For TlPO3 (P-42_1c), which strain along [001] under uniaxial stress gives a uniaxial stress of 0.109 GPa, within 0.020 GPa? Each run is a PBEsol calculation in VASP. The calculations can be done at -1, -0.5, +0.5 and +1 % and at no other setting.

The search begins at -0.5 %, with a result of -0.093 GPa.

Because more stretching needs more tensile stress and the current value is too low, the next setting to try is +1 %. This yields 0.191 GPa.

The last two runs define a straight line. It hits the target near +0.57 %. The run at +0.5 %, the nearest setting, gives 0.101 GPa.

That meets the tolerance, and the search stops after three runs.